At which biaxial strain in the (001) plane does the density of LuH2 (fluorite) come to 9.364 g/cm³, to within 0.010 g/cm³? This is answered here by r2SCAN calculations using the unnamed plane-wave code. No settings other than 0, +0.75, +1.5 and +2.25 % are available for runs.

The initial run is carried out at 0 % and gives 9.444 g/cm³. The current value being too high, the next setting is taken on the side indicated by the fact that stretching a crystal usually lowers its density. At +0.75 %, 9.361 g/cm³ is found. With this result inside the tolerance, the search is complete after two runs. From interpolation between the runs, about +0.723 % is estimated for exactly 9.364 g/cm³.